## Matching a set electron affinity: survey of sheets that contain tellurium

This memo sets out a search among 12 sheets that contain tellurium for an electron affinity of 4.25 eV within 0.04 eV, calculating one candidate at a time with HSE06 in VASP. Relaxed structures from PBE+D3(BJ) served as the starting point for these calculations. The table below lists the band gap of every candidate, as obtained in earlier calculations.

| candidate | form | band gap (eV) |
|---|---|---|
| CrSiTe3 | single layer | 1.028 |
| MnBi2Te4 | 2 layers | 0.979 |
| Sc2Te3 | 3 layers | 0.931 |
| Al2TeSe | 2 layers | 2.054 |
| BiSb3Te2Se4 | single layer | 1.316 |
| CrGeTe3 | single layer | 0.989 |
| Sb2Te2O | single layer | 1.389 |
| MnBi2Te2Se2 | 2 layers | 1.415 |
| MoTeSe | single layer | 1.853 |
| Bi4Te3Se3 | 2 layers | 0.895 |
| GaInTe2 | single layer | 2.195 |
| ZnPTe3 | 2 layers | 1.015 |

Among sheets that contain tellurium, a larger band gap has generally gone with a smaller electron affinity in earlier results, and the search is steered accordingly.

Starting with Sc2Te3, the electron affinity comes out at 4.60 eV.

Being too high, this points towards a larger band gap. The candidate BiSb3Te2Se4, with a band gap of 1.316 eV, gives 4.53 eV.

Since the value is too high, the search moves to a larger band gap and takes MoTeSe (1.853 eV), which yields 3.50 eV.

The last two results, joined by a straight line, point to a band gap of about 1.462 eV. MnBi2Te2Se2, with 1.415 eV, is the closest remaining candidate and gives 4.24 eV.

That identifies the crystal sought. The search is complete after four runs.